**Matching a wanted density within crystals of space group P4mm**

We search 16 crystals of space group P4mm for a density of 12.4 g/cm³, within 0.3 g/cm³, calculating one candidate at a time with PET-OMat-S in UPET 0.3.1.

Each candidate's mean atomic mass is already available, as listed here.

```
candidate    mean atomic mass (u)
Co3Cu3Pt2                      95
MnFe2Ni5Pd4                    74
Hf2TaNbCN3                     86
Ta3SbO10                       59
Ru4BiP                        107
Ti2CuRu                        65
ZrTaNb2N4                      64
TaNi2Si                        82
Ti2TaWN2                       81
MnCoPt6                       161
Mn2Ni3Pt3                     109
Cd3Pb3Se4S2                   112
TiNb5CN5                       50
GaAgTeSe                       96
CrFeNiCu                       58
Ti2AlCu                        47
```

Within crystals of space group P4mm, earlier results link a higher mean atomic mass to a higher density in most cases. This points the search to the next candidate. First comes CrFeNiCu, whose density is 8.4 g/cm³. This is too low, so a crystal with a higher mean atomic mass is next: Co3Cu3Pt2, with 95 u. It gives 12.5 g/cm³. Its value matches the target of 12.4 g/cm³ within the tolerance, so this is the crystal the search looked for.